# Ca2SbPO6 (Fm-3m): finding the pressure that gives the wanted maximum zone-centre phonon frequency without LO shift

For Ca2SbPO6 (Fm-3m), at which pressure does the maximum zone-centre phonon frequency without LO shift come to 812 cm⁻¹ within 4 cm⁻¹? This is settled by MACE-MPA-0 calculations in MACE. We can run at 0, 4, 8 and 12 GPa and at no other settings.

We begin at 4 GPa, which gives 838 cm⁻¹. Too high so far. A second run at 8 GPa is needed to see which way to move. Result: 861 cm⁻¹. Drawing a straight line through the last two points puts the target near −0.5 GPa. We run the nearest available setting, 0 GPa, and get 810 cm⁻¹. Inside the tolerance, so no further runs are needed. Three runs in all.

Summary of the runs, in chronological order:

```
pressure (GPa)	max. phonon at Γ, no LO shift (cm⁻¹)
4	838
8	861
0	810
```